## Adjusting the pressure to bring ReMo3Te4S4 (Pm) to a target lattice parameter b

At what pressure does the lattice parameter b of ReMo3Te4S4 (Pm) reach 3.301 Å, within 0.001 Å? To be settled by rev-vdW-DF2 calculations in CP2K. The available settings are 0, 0.5, 1 and 2 GPa. No runs are possible between or beyond them.

Began at 0 GPa and got 3.322 Å.

1 GPa next, because the value is too high and pressure usually shortens the lattice parameters. Result: 3.312 Å.

Drawing a straight line through the last two points puts the target near 2.10 GPa. The closest setting on offer is 2 GPa. Result: 3.302 Å.

Inside the tolerance, so search finished. Total: three runs.